Screening crystals that contain gallium for a target transverse speed of sound

Using MACE 0.3.16 with MACE-MPA-0+D3(BJ), I went through 14 crystals that contain gallium one at a time to find one with a transverse speed of sound of 2.748 km/s, within 0.050 km/s. The table lists the mean nearest-neighbour distance of each candidate, known from previous calculations.

<table>
<tr><th>candidate</th><th>structure</th><th>mean nearest-neighbour distance (Å)</th></tr>
<tr><td>GaAs</td><td>zinc blende</td><td>2.4573</td></tr>
<tr><td>Ga5AsP4</td><td>Cm</td><td>2.3669</td></tr>
<tr><td>Ca2Al7GaO14</td><td>P1</td><td>1.8082</td></tr>
<tr><td>GaInO3</td><td>R3c</td><td>1.9872</td></tr>
<tr><td>LaSc2GaO6</td><td>R3</td><td>2.0528</td></tr>
<tr><td>Al3GaS6</td><td>R3</td><td>2.3676</td></tr>
<tr><td>YAlGa2N4</td><td>Cmm2</td><td>1.9584</td></tr>
<tr><td>GaN</td><td>wurtzite</td><td>1.9475</td></tr>
<tr><td>Y2GaInO6</td><td>P-6m2</td><td>2.0708</td></tr>
<tr><td>Lu2GaInO6</td><td>P-6m2</td><td>2.0570</td></tr>
<tr><td>AlGaIn8As10</td><td>Cm</td><td>2.5733</td></tr>
<tr><td>GaAlAs2</td><td>P3m1</td><td>2.4572</td></tr>
<tr><td>GaInP2</td><td>P3m1</td><td>2.4130</td></tr>
<tr><td>ScZnGaO4</td><td>Imma</td><td>2.0206</td></tr>
</table>

Among crystals that contain gallium, a larger mean nearest-neighbour distance has mostly gone with a lower transverse speed of sound in earlier results, so the search uses that as a guide.

1. I started with GaInO3, which gives a transverse speed of sound of 3.296 km/s.
2. Too high. Going to a larger mean nearest-neighbour distance, I picked Ga5AsP4 (2.3669 Å), which gives 3.077 km/s.
3. That's too high, so next is a crystal with a larger mean nearest-neighbour distance: GaAs, at 2.4573 Å. It gives 2.643 km/s.
4. A linear estimate from the two most recent results suggests a mean nearest-neighbour distance of approximately 2.4354 Å. The nearest remaining candidate is GaAlAs2, with 2.4572 Å, which yields 2.736 km/s.

That matches the target of 2.748 km/s, and the search is done after four runs.